**Crystals of space group Imm2 that contain nitrogen: selection by density**

Which of 9 crystals of space group Imm2 that contain nitrogen has a density of 8.782 g/cm³, within 0.200 g/cm³? To answer this, the density is calculated for one candidate at a time with optB88-vdW in CP2K. For all candidates, the mean atomic mass is known already, as listed here.

```
candidate  mean atomic mass (u)
Zr2NbCN2                     53
Ti2Mo2CN                     52
P3N5                         20
Hf2NbCN2                     82
YScInN3                      48
Ti2NbCN2                     38
YScAlN3                      34
YScGaN3                      41
Ti2WMoCN                     67
```

Earlier results for crystals of space group Imm2 that contain nitrogen show that those with a higher mean atomic mass mostly have a higher density, and this guides the choice.

1. The search starts with Ti2Mo2CN, whose density is found to be 6.800 g/cm³.
2. This is too low, so a crystal with a higher mean atomic mass comes next: Ti2WMoCN, whose mean atomic mass is 67 u. It gives 8.773 g/cm³.

Since its value falls within the tolerance, this crystal is the one sought.